The target is a density of 3.96 g/cm³ ± 0.01 g/cm³ for MgCdSn2P4 (I-4). The biaxial strain in the (001) plane is varied and each setting is evaluated with PET-OMat-S in UPET. Calculations are available only at the following settings: 0, +1, +2 and +3 %.

The search starts at 0 %, giving 4.00 g/cm³. The current value is too high. Since stretching a crystal usually lowers its density, the next run uses +1 % and gives 3.96 g/cm³. This lies within the tolerance, and the search ends.